## Selection of a crystal by Debye temperature from crystals that contain silicon

Which of 10 crystals that contain silicon has a Debye temperature of 574.8 K, within 10.0 K? We calculated the Debye temperature with PBEsol in VASP, one candidate at a time.

Values of the volume per atom from earlier calculations are collected for all candidates in the following table.

| candidate | volume per atom (Å³) |
|---|---|
| SiGeSn6 (P-4m2) | 31.19 |
| TiCoSi (Pnma) | 12.63 |
| RuOs3Si4 (Im-3m) | 12.61 |
| HfSiGeSnO8 (Imm2) | 10.44 |
| WSi (CsCl type) | 13.94 |
| ScPdSi (P-62m) | 16.01 |
| ZnAl2SiAs4 (I-42m) | 22.16 |
| Si7Ge (Amm2) | 20.35 |
| Al2Si2O7 (Fd-3m) | 8.33 |
| Pd3Si2 (P-3m1) | 14.79 |

Among crystals that contain silicon, a larger volume per atom has mostly been found together with a lower Debye temperature in earlier results, and the selection of candidates was guided accordingly. The search started with WSi, whose Debye temperature comes out as 316.4 K. The value lies below the target. The next candidate, Al2Si2O7, has a smaller volume per atom of 8.33 Å³ and gives 814.1 K. A straight line through the two most recent results meets the target at a volume per atom near 11.03 Å³. The nearest remaining candidate, HfSiGeSnO8 with 10.44 Å³, gives 580.0 K. As this value matches the target within the tolerance, the search ends with this crystal, after three runs in total.